The target is a formation energy of -0.94 eV/atom ± 0.02 eV/atom for Ca4LiB3N6 (Im-3m). The required share of Ca replaced by Mg is found from PBEsol runs in Quantum ESPRESSO. The accessible settings are restricted to 0, 25, 50, 75 and 100 %.

The first run, at 25 %, gives -1.14 eV/atom.

A second point is needed, as the value is too low and its trend unknown. At 75 %, it is -0.95 eV/atom. This is within tolerance of the target, and no further runs are needed.